### ScNi6AsP3 (P-6m2): setting the transverse strain by means of strain along [0001] under uniaxial stress

At which strain along [0001] under uniaxial stress does ScNi6AsP3 (P-6m2) attain a transverse strain of 0.427 %, within a tolerance of 0.080 %? Calculations with PBE in Quantum ESPRESSO 7.5 are used to answer this. Calculations are available only at the following settings: -2.4, -1.2, +1.2 and +2.4 %.

At +2.4 %, the starting point, the calculation returns −0.693 %.

With the value too low, the relation that a crystal that is stretched in one direction usually shrinks across it determines the side on which to continue. The run at +1.2 % returns −0.371 %.

Moving in the same direction as before, the next run is made at −1.2 %. It gives 0.382 %.

This value agrees with the target of 0.427 % within the tolerance, so no further run is required.